This search covers 11 crystals that contain carbon. The target is a minimum direct gap of 3.137 eV, within 0.200 eV. We run r2SCAN in the unnamed code for one candidate at a time.

We already know the mean nearest-neighbour distance of every candidate from earlier calculations:

| candidate | structure | mean nearest-neighbour distance (Å) |
|---|---|---|
| RbSeCF3 | P2_1/c | 1.7259 |
| BaMgC4 | Cmmm | 1.6907 |
| HfSi7C8 | Pm | 1.8945 |
| Si3CO8 | P1 | 1.5140 |
| Al4CN2O | I-42m | 1.9068 |
| HfSi7C8 | R3m | 1.9021 |
| SnC | wurtzite | 2.1822 |
| LiCSN | R3m | 1.4757 |
| SrMgC4 | Cmmm | 1.6485 |
| HfC | P6_3mc | 2.1539 |
| TiSiC2 | P6_3mc | 1.9154 |

For crystals that contain carbon, earlier results show that a larger mean nearest-neighbour distance mostly goes with a smaller minimum direct gap. We use this to pick the next candidate.

For BaMgC4, the first candidate, the minimum direct gap is 2.656 eV. The value is below the target. So the next crystal should have a smaller mean nearest-neighbour distance. SrMgC4 has 1.6485 Å, and it gives 3.051 eV. So this crystal is the one we wanted. We stop.